The aim here is to find which of 14 crystals that contain zirconium has a formation energy of -0.7343 eV/atom within 0.1000 eV/atom, calculating the formation energy with PBE in CP2K for one candidate at a time.

For every candidate, the table below gives the mean atomic mass, which was known beforehand.

```
candidate,mean atomic mass (u)
Zr2InNi2 (P4/mbm),83
ZrHfMo4N6 (P3m1),61
ZrHfTiGeO8 (P2),43
ZrTi2VSi4 (Pmmm),44
ZrHfSiGe (Pmmm),93
ZrPdSi2 (P4/mmm),63
Zr2NiPtSi4 (Pm),69
ZrW3Si4 (Pmm2),94
Zr4PdPt3Si4 (Pm),97
ZrTiSi2Ge2 (P2),57
Sr2Zr2P3Cl3 (Amm2),56
Zr2HfO6 (C2),51
CaZrNbPbO6 (F-43m),53
KScZr2O6 (I-42m),36
```

Since earlier results for crystals that contain zirconium mostly pair a higher mean atomic mass with a higher formation energy, candidates were chosen with this in mind. The search begins with ZrHfSiGe, which gives a formation energy of -0.5310 eV/atom. Being too high, the result leads to Zr2InNi2, a candidate with a lower mean atomic mass of 83 u. Its calculation gives -0.5351 eV/atom. Since the result lies above the target, the next candidate has a lower mean atomic mass. It is Zr2NiPtSi4, at 69 u, and it gives -0.6682 eV/atom. This crystal meets the target within the tolerance and ends the search.